## Finding the pressure that gives LuPO4 (I4_1/amd) a chosen Grüneisen parameter

The question here is at which pressure the Grüneisen parameter of LuPO4 (I4_1/amd) reaches 0.71, within 0.02. We answer it with PBEsol calculations in VASP 6.6.1. Keep in mind that runs are possible only at 0, 3, 6 and 12 GPa, and at no other setting.

At 0 GPa, our first calculation comes out at 0.86.

Starting at the edge of the available settings gave a value above what we want. Nothing lies past that edge, so the search can only continue inward, with 3 GPa. That run gives 0.77.

Putting a straight line through the last two results puts the target at roughly 5.0 GPa. The closest setting is 6 GPa, and there we get 0.70.

This result is close enough to the target of 0.71, which ends the search.